Search for the strain along [0001] under uniaxial stress that brings the mean nearest-neighbour distance of Ga5Sb3As2 (R3m) to 2.5228 Å, within 0.0020 Å, using r2SCAN+D3(BJ) calculations in VASP 6.6.1. Possible settings for the runs: -3, -1.5, 0, +1.5 and +3 % only.

First run at 0 %: 2.5314 Å.

-1.5 % next, because the value is too high and stretching a crystal usually moves its atoms apart. Result: 2.5219 Å.

This is close enough to 2.5228 Å, so the search ends here, after two runs.

For exactly 2.5228 Å, interpolation between the runs gives a setting of about -1.36 %.